Search over pressure for a prescribed density of Fe6CuSn4 (R-3m)

The aim here is to find the pressure for which Fe6CuSn4 (R-3m) has a density of 8.94 g/cm³, to within 0.07 g/cm³. Calculations were carried out with UPET at the PET-OMat-S level. Runs are available at 0, 5, 10 and 20 GPa and at no other settings.

The first run, at 0 GPa, gives 8.33 g/cm³. The current value is too low. As pressure raises the density, the appropriate next setting is 10 GPa, and this yields 9.08 g/cm³. The results at 0 GPa and 10 GPa enclose the target. A run at the intermediate setting 5 GPa gives 8.74 g/cm³. Between the neighbouring settings 5 GPa and 10 GPa the result passes through the target of 8.94 g/cm³, but neither setting itself comes within the tolerance. The best available result is therefore that for 10 GPa, 9.08 g/cm³. On a linear interpolation, the target corresponds to about 7.9 GPa.